I want to find which of the 16 crystals that contain barium reaches a maximum zone-centre phonon frequency without LO shift of 862.25 cm⁻¹, within 40.00 cm⁻¹. To answer this I calculate one candidate at a time with PBE in VASP 6.6.1.

From earlier calculations I already have the mean nearest-neighbour distance of every candidate. They are listed here.

```
candidate            mean nearest-neighbour distance (Å)
BaMgTi2O6 (Amm2)                                    1.95
Ba2YTaO6 (Fm-3m)                                    2.24
BaSr2AsP (P4mm)                                     3.00
BaIn4Si3 (P4/mmm)                                   2.87
BaZn4Si3 (P4/mmm)                                   2.65
BaSnP2O8 (C2/m)                                     1.69
BaCO3 (R3m)                                         1.60
Ba2HfTiO6 (Fm-3m)                                   2.19
BaPbO2 (P4/mmm)                                     2.70
BaF2 (Pnma)                                         2.67
BaGaCuF6 (P312)                                     2.05
Ba3Nb2ZnO9 (P-3m1)                                  2.18
Ba3Se2S (P-6m2)                                     3.29
Ba2SrHf3O9 (P4/mmm)                                 2.25
BaSrAl8 (Cmmm)                                      2.84
BaCaYAsO6 (F-43m)                                   2.11
```

Earlier results for crystals that contain barium show that those with a larger mean nearest-neighbour distance mostly have a lower maximum zone-centre phonon frequency without LO shift. This relation guides the choice among the candidates.

1. The first candidate is BaIn4Si3, with a maximum zone-centre phonon frequency without LO shift of 339.44 cm⁻¹.
2. Below the target, so next comes BaCaYAsO6, whose mean nearest-neighbour distance is smaller at 2.11 Å. It gives 752.40 cm⁻¹.
3. A linear estimate from the last two results points to a mean nearest-neighbour distance near 1.91 Å. The closest remaining crystal is BaMgTi2O6, at 1.95 Å, which gives 791.43 cm⁻¹.
4. A straight line through the last two results puts the target at a mean nearest-neighbour distance of about 1.66 Å. Of the remaining candidates, BaSnP2O8 comes nearest (1.69 Å), and it gives 1128.73 cm⁻¹.

I am closing this search without a match after four runs. To reach 862.25 cm⁻¹, the results and the search rule put the required mean nearest-neighbour distance between 1.69 Å and 1.95 Å, and I have no untried candidate in that interval. The nearest result came from BaMgTi2O6, with 791.43 cm⁻¹.